Here the target is a minimum direct gap of 2.6 eV, within 0.1 eV. There are 8 crystals of space group I-42d that contain selenium to choose from. We work through them one at a time with HSE06 in VASP 6.6.1. Before these calculations, each crystal structure had been relaxed with PBEsol.

We start from the mean atomic mass, which is known for all candidates:

```json
[
  {"candidate": "CuBSe2", "mean atomic mass (u)": 58.07},
  {"candidate": "GaAgSe2", "mean atomic mass (u)": 83.88},
  {"candidate": "LiTlSe2", "mean atomic mass (u)": 92.32},
  {"candidate": "AlAgSe2", "mean atomic mass (u)": 73.20},
  {"candidate": "LiGaSe2", "mean atomic mass (u)": 58.65},
  {"candidate": "AlCuSe2", "mean atomic mass (u)": 62.12},
  {"candidate": "SnSe2", "mean atomic mass (u)": 92.22},
  {"candidate": "MgCdSe2", "mean atomic mass (u)": 73.66}
]
```

For crystals of space group I-42d that contain selenium, earlier results link mean atomic mass and minimum direct gap. Where the mean atomic mass is higher, the minimum direct gap is mostly smaller. That steers the search.

SnSe2 comes first. Its minimum direct gap is 1.9 eV. The value falls short. We choose MgCdSe2 next, since its mean atomic mass, 73.66 u, is lower. It gives 2.6 eV. The search ends here. This crystal is the one.